### A crystal with a chosen effective hole mass from among crystals that contain scandium

The question here is which of 10 crystals that contain scandium has an effective hole mass of 0.45 mₑ, within 0.04 mₑ. The effective hole mass is calculated with PBEsol in VASP, for one candidate at a time. The table below gives the minimum direct gap of every candidate, taken from earlier calculations.

```
candidate,minimum direct gap (eV)
Sc2TeS2 (Immm),1.066
ScIn3C3 (P6_3/mmc),0.425
BaSc2TiO6 (Imm2),2.953
LaLuSc2O6 (R32),3.735
ScCdSbS4 (I-4),1.357
Sc2SeO2 (I4/mmm),2.010
Sc3In5N8 (Cmm2),0.921
LaScB2S6 (R-3),2.014
ScGa3In2N6 (P3m1),0.673
LaScCdO4 (I4mm),1.699
```

The candidates are chosen with a rule drawn from earlier results for crystals that contain scandium, in which those with a larger minimum direct gap have mostly shown a larger effective hole mass. For the first candidate, LaScB2S6, the effective hole mass is found to be 0.66 mₑ. To bring the result down, a crystal with a smaller minimum direct gap is chosen, namely LaScCdO4 at 1.699 eV, and it yields 1.14 mₑ. Contrary to the rule of thumb, LaScCdO4 takes the result further from the target, which shows that the minimum direct gap is not the only factor at work. We continue the search all the same. As the last result is too high, we move to ScIn3C3, whose minimum direct gap is smaller at 0.425 eV, and obtain 0.18 mₑ. The last two results, read as a straight line, place the target at a minimum direct gap of about 0.783 eV. This points to ScGa3In2N6, the nearest of the remaining candidates at 0.673 eV, which gives 0.48 mₑ. With this value inside the tolerance, the crystal in question has been found.